I searched 12 crystals of space group Pm-3 for a longitudinal speed of sound of 4.68 km/s, allowing 0.06 km/s. The calculations were made with PET-MAD-S 1.6 in UPET 0.3.1, one candidate after another. From earlier calculations, the volume per atom of every candidate is already known. The values are as follows.

```
candidate  volume per atom (Å³)
IrW7                      15.84
AlGaMo6                   15.15
Nb7Mo                     17.96
IrMo7                     15.54
Nb6AlAs                   17.25
Nb6SnPb                   18.99
Nb6AlPb                   18.44
Ta7Ir                     17.46
Al7Mo                     15.70
Nb6BiSb                   18.87
AlMo6Ge                   15.13
AlIrMo6                   15.21
```

Earlier results for crystals of space group Pm-3 show that those with a larger volume per atom mostly have a lower longitudinal speed of sound. I used this to guide the choice of candidates. For Ta7Ir, the first candidate, the result was 3.99 km/s. Since this falls short of the target, I turned to a crystal with a smaller volume per atom, namely IrW7 (15.84 Å³), and obtained 4.66 km/s. This is the crystal sought. The search took two runs in total.